## Target volume per atom of NbW3 (Cmmm) and the corresponding biaxial strain in the (001) plane

A volume per atom of 16.856 Å³, within 0.050 Å³, was sought for NbW3 (Cmmm) by varying the biaxial strain in the (001) plane. All runs were performed with PW91 in SIESTA 5.4.2. Results can be obtained at -3, -1.5, 0, +1.5 and +3 %, and at no other settings.

At -3 %, the first calculation yielded 16.057 Å³. The result up to this point was too low. This, together with the fact that stretching a crystal usually gives it more volume, led to 0 % being calculated next, and 16.601 Å³ was obtained. A linear estimate from the last two runs places the target near +1.4 %. The run was made at +1.5 %, the closest setting available, and gave 16.869 Å³. With this, the target was reached to within the tolerance after three runs in total.